Finding the biaxial strain in the (100) plane that gives SiGeSnN4 (Pm) the wanted density

To find at which biaxial strain in the (100) plane the density of SiGeSnN4 (Pm) comes to 4.95 g/cm³, within 0.01 g/cm³, we ran calculations with SevenNet-l3i5 in SevenNet 0.13.0. Calculations can be run only at the following settings: -1.5, -1, -0.5 and 0 %.

The first run, at -0.5 %, gives 4.98 g/cm³.

With the result too high, the choice of the next setting follows from the fact that stretching a crystal usually lowers its density. Running 0 % gives 4.95 g/cm³. That is within the accepted range of the target, so the search finishes here.